### Screening crystals of two elements for a target density of states near the Fermi level

Using SIESTA with revPBE, we calculate the density of states near the Fermi level of 12 crystals of two elements, one at a time, until one reaches 1.068 states/eV per atom within 0.030 states/eV per atom. We list the known mean atomic mass for each candidate here.

| candidate | structure | mean atomic mass (u) |
|---|---|---|
| NiSi2 | fluorite | 38.29 |
| LaAl4 | I4/mmm | 49.37 |
| NiW3 | Cu3Au type | 152.55 |
| ZnAg | CsCl type | 86.62 |
| ZrPt | CsCl type | 143.15 |
| NiSn | R-3m | 88.70 |
| Mg2Zn | R32 | 38.00 |
| MnNi3 | Cu3Au type | 57.75 |
| Ta2Nb | CdI2 type | 151.60 |
| RuW3 | Pm-3n | 163.15 |
| Nb3W | P4/mmm | 115.64 |
| RhRu2 | C2/c | 101.68 |

Earlier results for crystals of two elements show that those with a higher mean atomic mass mostly have a higher density of states near the Fermi level, which guides our choice among them.

ZnAg comes first, and its density of states near the Fermi level is 0.250 states/eV per atom.

The result is below the target. Next is NiW3, with a higher mean atomic mass of 152.55 u, giving 0.815 states/eV per atom.

The value is too low, and RuW3, having a higher mean atomic mass of 163.15 u, is therefore examined. It gives 1.084 states/eV per atom.

This crystal is the one we were looking for, and the search ends here after three runs.